This section records a search among 13 films with (010) faces for one with an electron affinity of 4.59 eV, within 0.10 eV. Each candidate was calculated in turn with WC in Quantum ESPRESSO. The structures used here were relaxed beforehand with PBEsol.

For each candidate, the band gap is already known from earlier calculations. I collect these values in the following table.

```
candidate	crystal structure	film	band gap (eV)
Au2S3(010)	Fdd2	10.6 Å	0.31
PbCO3(010)	–	8 Å, O at the surface	3.56
Sc2TiSiO7(010)	Cm	4.3 Å	3.24
Pb2TeSe(010)	–	8 Å, Se at the surface	0.49
Al2B3P5(010)	Cm	6.8 Å	0.69
In2IBr(010)	Amm2	9.3 Å	1.35
SnS(010)	Pnma	8.0 Å	1.07
Pb3C3S2O7(010)	–	8 Å, S at the surface	2.21
PbTe(010)	–	8 Å, Te at the surface	0.55
TiO2(010)	P2_1/c	9.7 Å	2.00
SnSiO4(010)	Cmmm	12.9 Å	1.50
Pb2TeS(010)	–	8 Å, S at the surface	0.53
SiGeN2O(010)	Cm	8.9 Å	1.96
```

For films with (010) faces, earlier results indicate that a larger band gap mostly goes with a smaller value of electron affinity, and I chose the candidates with this in mind.

For the first candidate, SnSiO4(010), the electron affinity is 5.80 eV.

Too high, so I looked for a larger band gap and took Pb3C3S2O7(010) (2.21 eV). The result is 3.41 eV.

A straight line through the last two results puts the target at a band gap of about 1.86 eV. Of the remaining candidates, SiGeN2O(010) comes closest (1.96 eV), and it gives 4.61 eV.

So this is the crystal that the search was meant to find, reached after three runs.